### Worked example: the biaxial strain in the (11-20) plane at which RbYS2 (R-3m) reaches a given volume per atom

Here the biaxial strain in the (11-20) plane is varied until the volume per atom of RbYS2 (R-3m) lies within 0.080 Å³ of 26.137 Å³. Every run uses PBEsol and the program SIESTA 5.4.2. The settings at which a run can be made are -2, -1, 0, +1 and +2 %, and none besides.

A first calculation at 0 % yields 26.554 Å³.

Our value is too high at this stage. Since stretching a crystal usually gives it more volume, the next setting to try is -1 %, and it gives 26.167 Å³.

This lies within the tolerance, so we are finished after two runs.